The aim is to find, among 10 crystals of three elements, one whose transverse speed of sound is 3.258 km/s within 0.080 km/s. Candidates are done one at a time, with SevenNet-0 in SevenNet 0.13.0. The candidates and their mean nearest-neighbour distances from earlier calculations are listed in the table.

\begin{tabular}{lrr}
\hline
candidate & structure & mean nearest-neighbour distance (Å) \\
\hline
In3SbAs2 & P3m1 & 2.70 \\
Ni3IrSi4 & Pm & 2.33 \\
ZnGeN2 & R3m & 1.89 \\
V6CN2 & P312 & 1.99 \\
Zr3GeO8 & Pmmm & 2.05 \\
Al2SbAs & P-4m2 & 2.55 \\
TiMoN & R3m & 2.05 \\
MgHfO3 & C2/m & 1.97 \\
AlRhMo & Pmmm & 2.56 \\
Zr2HfN3 & P-3m1 & 2.28 \\
\hline
\end{tabular}

For crystals of three elements, earlier results link mean nearest-neighbour distance and transverse speed of sound. A larger mean nearest-neighbour distance usually comes with a lower transverse speed of sound. The next candidate is chosen on this basis.

The search starts with Ni3IrSi4. The result is 2.337 km/s. The result lies below the target. Next is V6CN2, with a smaller mean nearest-neighbour distance of 1.99 Å. It gives 3.492 km/s. That is too high. The next candidate has a larger mean nearest-neighbour distance. It is Zr3GeO8, at 2.05 Å, and it gives 3.894 km/s. Against the rule of thumb, Zr3GeO8 moved the result further from the target. The mean nearest-neighbour distance alone does not settle it. The search continues. With the result above the target, I move to Zr2HfN3, whose mean nearest-neighbour distance of 2.28 Å is larger. The calculation gives 3.255 km/s. This is the crystal that was sought. The search ends.